# Finding the biaxial strain in the (001) plane that gives AlCu (C2/m) a wanted density

Question: what biaxial strain in the (001) plane gives AlCu (C2/m) a density of 5.484 g/cm³, within 0.005 g/cm³? Runs at several settings with EAM in LAMMPS answer it. Only the following settings can be run: 0, +1, +2 and +3 %.

Run 1 is at 0 %. It gives 5.592 g/cm³. Current value: too high. Because stretching a crystal usually lowers its density, the search moves toward +1 %. Result: 5.539 g/cm³. A linear estimate through the two latest runs points to about +2.0 %. Taking the nearest setting, +2 %, we obtain 5.523 g/cm³. The direction was right but the step too small. A run at +3 % gives 5.483 g/cm³. The result falls within the tolerance. No further runs are needed.